Among 11 chlorine-doped crystals, we look for one whose change in volume per atom comes to -0.90 % within 0.20 %, calculating the change in volume per atom with PBE in VASP 6.6.1 for one candidate after another.

The distance to the site's neighbours of each candidate is already known from earlier calculations and is listed in the following table.

| candidate | crystal structure | defect | mean distance to neighbours (Å) |
|---|---|---|---|
| Zn4SeS3 | Amm2 | Cl-doped, cell of 32 atoms | 2.6028 |
| SiGeO4 | C2 | Cl-doped, cell of 36 atoms | 2.2465 |
| Zr2CN | P-3m1 | Cl-doped, cell of 36 atoms | 2.5678 |
| CaSe | rock salt | Cl-doped, cell of 32 atoms | 3.0511 |
| Ta4C3 | R3m | Cl-doped, cell of 28 atoms | 2.4672 |
| Mg2TeS | Cm | Cl-doped, +2.4% biaxial strain in the (11-20) plane, cell of 32 atoms | 2.8415 |
| Cd5HgTe4Se2 | P3m1 | Cl-doped, cell of 36 atoms | 2.9340 |
| ZnGeSeC | R3m | Cl-doped, cell of 28 atoms | 2.5280 |
| Fe2TeSe | P-6m2 | Cl-doped, cell of 32 atoms | 2.6741 |
| Hf2Si2SeS | P4mm | Cl-doped, cell of 24 atoms | 2.7442 |
| AlGaO3 | Cm | Cl-doped, cell of 30 atoms | 2.2854 |

Earlier results for chlorine-doped crystals show that those with a larger distance to the site's neighbours mostly have a smaller change in volume per atom. This guides the choice among the candidates. We begin with Cl-doped Zr2CN, for which the calculation gives 2.10 %. The value is above the target, and the next candidate is therefore Cl-doped Cd5HgTe4Se2, whose distance to the site's neighbours of 2.9340 Å is larger. Its result is 1.45 %. Being too high, this points towards a larger distance to the site's neighbours. The candidate Cl-doped CaSe, with a distance to the site's neighbours of 3.0511 Å, gives -0.78 %. That agrees with -0.90 % within the tolerance, so this crystal is the one we were looking for.